For MgC2 (I4/mmm), we look for the thickness of a film with (001) faces that brings the minimum direct gap to 2.44 eV, within 0.05 eV. Each setting is calculated with PBE, using VASP 6.6.1. The available settings are 5.6, 8.4, 11.3 and 14.1 Å. Runs at other values are not possible.

Starting at 5.6 Å, the value comes out as 3.36 eV. First run: extreme setting, value too high. Only the settings on one side remain, so 11.3 Å comes next. Result: 2.59 eV. The value came closer but is still short of the target, so we continue to 14.1 Å and get 2.42 eV. With this, the target 2.44 eV is met within the tolerance. The search is complete.